Which strain along [010] under uniaxial stress gives La2Al6AgAu (P4mm) a volume per atom of 20.48 Å³, within 0.02 Å³? This is determined with PET-OMAD-S in UPET. Calculations can be run at -2, -1, 0, +1 and +2 % only.

A first run at 0 % yields 20.40 Å³. The value so far is too low. Since stretching a crystal usually gives it more volume, the next run uses +2 %, which gives 20.57 Å³. A linear estimate through the last two results gives about +0.9 %. Nearest available is +1 %: 20.48 Å³. The result is within the tolerance, and the search stops.

The table below gives every run in order of execution.

| strain (%) | volume per atom (Å³) |
|---|---|
| 0 | 20.40 |
| 2 | 20.57 |
| 1 | 20.48 |